The task is to find the biaxial strain in the (001) plane at which the minimum direct gap of GaAlSb2 (P-4m2) reaches 0.382 eV, within 0.005 eV. PBE calculations in Quantum ESPRESSO 7.5 provide the answer. The setup permits calculations at -3, -2, -1 and 0 % and at no other settings.

We start at 0 % and obtain 0.341 eV. The first run takes the outermost setting and undershoots the target. With settings available on one side only, -1 % comes next and produces 0.383 eV. That result meets the tolerance, and the search ends after two runs.